Among 12 crystals that contain beryllium, we look for a minimum direct gap of 8.9 eV within 0.1 eV. Candidates are run one after another with PBEsol in VASP 6.6.1. For guidance, the known mean atomic mass of every candidate is listed here.

| candidate | structure | mean atomic mass (u) |
|---|---|---|
| Zn3Be2TeS4 | R3m | 47.00 |
| Be5CdTe6 | P31m | 76.92 |
| BePbS2 | P3m1 | 70.08 |
| BeAg2SiO4 | Pc | 39.60 |
| BeF2 | rutile | 15.67 |
| Zn2BeHgTe4 | Pm | 106.35 |
| MgBeSe2 | P3m1 | 47.81 |
| ZnBeHgS3 | P3m1 | 61.86 |
| Mg2Zn3BeTe6 | P3m1 | 84.95 |
| ZnBeS2 | P-6m2 | 34.63 |
| Be4S3O | P-43m | 18.53 |
| BePbSeS | R3m | 81.81 |

Guiding the search is a trend seen earlier in crystals that contain beryllium, whose members with a higher mean atomic mass mostly show a smaller minimum direct gap. Starting from MgBeSe2, the calculated minimum direct gap is 2.6 eV. The value lies below the target. Next is BeF2, whose mean atomic mass of 15.67 u is lower, and it gives 8.9 eV. BeF2 meets the target with 8.9 eV, after two runs.